Using r2SCAN in GPAW, we calculate the formation energy of 12 crystals of space group Imm2 that contain carbon one by one until a value of 0.406 eV/atom, within 0.060 eV/atom, is found.

Earlier calculations provide the volume per atom of every candidate. These values are collected in the following table.

\begin{tabular}{lr}
\hline
candidate & volume per atom (Å³) \\
\hline
GeSn5C4 & 18.0 \\
SiC & 11.3 \\
Si2C & 13.0 \\
Hf2GeC & 15.3 \\
Ti2Mo2CN & 12.6 \\
Hf2Ti3C2N3 & 10.8 \\
Nb2CN & 11.1 \\
Hf2Ti2NbC5 & 11.4 \\
Si5GeC4 & 12.0 \\
TiTaVC3 & 10.1 \\
Si2Ge2SnC & 19.1 \\
Hf2AlC & 15.6 \\
\hline
\end{tabular}

Among crystals of space group Imm2 that contain carbon, a larger volume per atom mostly goes with a higher formation energy, as earlier results show. This tells us which candidates to try first.

1. We begin with Hf2Ti3C2N3, whose formation energy comes out at −1.570 eV/atom.
2. Too low. Following the rule of thumb, we move to a larger volume per atom and calculate GeSn5C4 (18.0 Å³), which gives 0.694 eV/atom.
3. We are above the target, so a crystal with a smaller volume per atom comes next. For Hf2AlC, with 15.6 Å³, the value is −0.309 eV/atom.

Here the search stops with no hit. The rule behind the search, applied to the results gathered so far, calls for a volume per atom between 15.6 Å³ and 18.0 Å³. No candidate left untried lies between these bounds. The best result obtained is still that of GeSn5C4, which gave 0.694 eV/atom.